For WMoTe3Se (P3m1), the biaxial strain in the (0001) plane that gives an in-plane stress of 1.6 GPa, within 0.2 GPa, is sought with rev-vdW-DF2 calculations in VASP 6.6.1. Runs can be made at -1, -0.5, +0.5 and +1 % and at no other settings.

A first calculation at +0.5 % yields 0.8 GPa. So far the result is too low, and more stretching needs more tensile stress. The search therefore moves to +1 %: 1.6 GPa. That meets the target of 1.6 GPa within tolerance. The search stops here, after two runs.